# Search over pressure for the mean nearest-neighbour distance of NbO2 (I4_1/amd)

NbO2 (I4_1/amd): the pressure that gives a mean nearest-neighbour distance of 2.0051 Å within 0.0010 Å is sought. Each run uses PBE in Quantum ESPRESSO. Runs are possible only at 0, 3, 6 and 9 GPa.

Run 1: 0 GPa, result 2.0191 Å. As pressure usually brings the atoms closer together, a value that is too high calls for a step toward 3 GPa. That run gives 2.0116 Å. The last two runs put the target at about 5.6 GPa on a straight line. The closest setting, 6 GPa, gives 2.0046 Å. This is within tolerance of the target, so the search ends.

The table below lists every run from this entry in order of execution.

| pressure (GPa) | mean nearest-neighbour distance (Å) |
|---|---|
| 0 | 2.0191 |
| 3 | 2.0116 |
| 6 | 2.0046 |